## A prescribed longitudinal speed of sound for NaF (rock salt) and the pressure required to reach it

The following question is considered: at which pressure is a longitudinal speed of sound of 6.44 km/s obtained for NaF (rock salt), within 0.04 km/s? It is answered by calculations with PBEsol in Quantum ESPRESSO 7.5. The settings open to calculation are restricted to 0, 1.5, 3, 4.5 and 6 GPa.

The starting point is 0 GPa, for which 5.71 km/s is found.
The first run was made at the outermost setting available, and the value it gave lies below the target. Only settings on one side therefore remain, and the next run is made at 1.5 GPa, which gives 5.93 km/s.
A straight line drawn through the last two points meets the target at about 5.0 GPa. The next run is carried out at the nearest available setting, 4.5 GPa, with the result 6.29 km/s.
If the last two runs are joined by a straight line, the target is reached at about 5.8 GPa. The nearest setting that can be used is 6 GPa, where the value is 6.44 km/s.
Since this falls within the tolerance, the search is complete, four runs having been made.